Finding the biaxial strain in the (0001) plane that gives GaIn3Se3S (P3m1) a target volume per atom

The goal is a volume per atom of 27.17 Å³, within 0.08 Å³, for GaIn3Se3S (P3m1), and the setting we vary is the biaxial strain in the (0001) plane. All runs use r2SCAN+D3(BJ) in the unnamed plane-wave code. Runs are only possible at the following settings: -2, -1, 0, +1 and +2 %.

The first run, at 0 %, gives 27.55 Å³. Our current value is too high. Physics points the way here: stretching a crystal usually gives it more volume. Following that, we moved to -2 % and obtained 26.78 Å³. A linear estimate based on the last two runs suggests about -1.0 %, so the next run is at -1 %, which comes out at 27.16 Å³. This meets the tolerance, and the search is finished.